We look for the pressure that brings the lattice parameter c of HfTaNb2N4 (P2/m) to 5.311 Å, with a tolerance of 0.002 Å. The calculations use LDA as implemented in Quantum ESPRESSO. Runs are only possible at the following settings: 0, 2.5, 5 and 10 GPa.

At 0 GPa, the starting point, the result is 5.361 Å. It is well established that pressure usually shortens the lattice parameters. With the current value too high, the sensible next choice is 2.5 GPa, and it yields 5.348 Å. A straight line through the last two runs reaches the target at about 9.6 GPa. The nearest available setting is 10 GPa, which gives 5.312 Å. This meets the tolerance, and the search ends here, having taken three runs in total.